## Search among crystals of space group I4/mmm for a given density

This search covers 10 crystals of space group I4/mmm. The target density is 9.3 g/cm³, within 0.3 g/cm³. Candidates are calculated one after the other with SevenNet-l3i5+D3(BJ) in SevenNet. Known mean atomic mass of the candidates:

```
candidate      mean atomic mass (u)
HgCl                         118.02
Bi2SeO2                      105.79
Na5Cl4F                       27.57
Cs2NaLaBr2Cl4                 72.93
Y2TeO2                        67.48
Na4Li2CdBr8                   57.17
HgF                          109.79
Sr4As2O                       73.76
Ba2PbO4                       77.98
K2Na2I2O                      56.28
```

Among crystals of space group I4/mmm, a higher mean atomic mass mostly goes with a higher density, according to earlier results. We use this to choose the next candidate. Ba2PbO4 is calculated first. The density is 7.2 g/cm³. Too low. So the next candidate has a higher mean atomic mass. This is Bi2SeO2, at 105.79 u. Result: 9.5 g/cm³. It meets the target of 9.3 g/cm³ within the tolerance. The search stops after two runs.